Finding the biaxial strain in the (0001) plane that sets the volume per atom of GaIn2P3 (P3m1)

Question: at which biaxial strain in the (0001) plane does the volume per atom of GaIn2P3 (P3m1) reach 24.564 Å³, within 0.050 Å³? We answer this with PBE calculations in Quantum ESPRESSO. Runs can be done at -1, 0, +1 and +2 % and nowhere else. Any answer has to come from one of these settings.

The search begins at −1 %, with a result of 24.173 Å³.

The search stands at a value that is too low. It is known that stretching a crystal usually gives it more volume. Following that, the next setting is 0 %. It gives 24.533 Å³. That is within the tolerance of the target. The search ends here.